The question was at which strain along [100] under uniaxial stress Fe2Co3Ni3 (Pmmm) would have a volume per atom of 11.282 Å³, to within 0.008 Å³. Calculations with MEAM in LAMMPS were used to answer it. Because runs were possible at -2.4, -1.2, 0, +1.2 and +2.4 % only, the search was restricted to this set of settings.

I started at 0 %, which gave 11.235 Å³.

At this point the value was too low. From physics, stretching a crystal usually gives it more volume. Following this, +1.2 % was run next and gave 11.277 Å³.

With 11.277 Å³ at +1.2 %, the target was met after two runs.